Target: a minimum direct gap of 1.919 eV, within 0.004 eV, for CsPbBr3 (cubic perovskite). Setting varied: shear strain between [110] and [001]. Method: HSE06@PBE in GPAW 26.7.0. Before these calculations, all structures had been relaxed with PBEsol. No setting other than 0, +1.8, +3.6 and +5.4 % can be run.

Run one, at 0 %: 1.950 eV. Starting from an end of the range gave a value that was too high. All remaining settings lie on one side, and +3.6 % is next. The result is 1.889 eV. A straight line through the two latest results meets the target near +1.8 %, so the next run uses +1.8 % and gives 1.919 eV. This matches the target within the tolerance. The search ends here, after three runs.